Among 11 crystals of space group R3m, the crystal with a maximum zone-centre phonon frequency without LO shift of 356.89 cm⁻¹, within 20.00 cm⁻¹, was searched for by calculating candidates individually with r2SCAN in VASP. Earlier calculations provide the mean nearest-neighbour distance of each candidate. These are collected in the following table.

| candidate | mean nearest-neighbour distance (Å) |
|---|---|
| GaAlAs2 | 2.46 |
| HgCdSe2 | 2.67 |
| MgCdO2 | 2.02 |
| BaSrZr2O6 | 2.24 |
| Si7Sn3 | 2.45 |
| Cd2SeS | 2.58 |
| MnCdSe2 | 2.58 |
| InCdAsTe | 2.69 |
| AlAgSeS | 2.32 |
| Cd2BiCl | 2.82 |
| Au3AsS3 | 2.28 |

Earlier data for crystals of space group R3m suggest that the mean nearest-neighbour distance and the maximum zone-centre phonon frequency without LO shift vary in opposite directions: where the mean nearest-neighbour distance is larger, the maximum zone-centre phonon frequency without LO shift is mostly lower. The choice of candidates followed this pattern. We began with HgCdSe2, for which the maximum zone-centre phonon frequency without LO shift was calculated to be 180.43 cm⁻¹. The result lies below the target. The next candidate, GaAlAs2, has a smaller mean nearest-neighbour distance (2.46 Å) and gave 363.85 cm⁻¹. As the value lies within the tolerance, this is the crystal sought, found after two runs.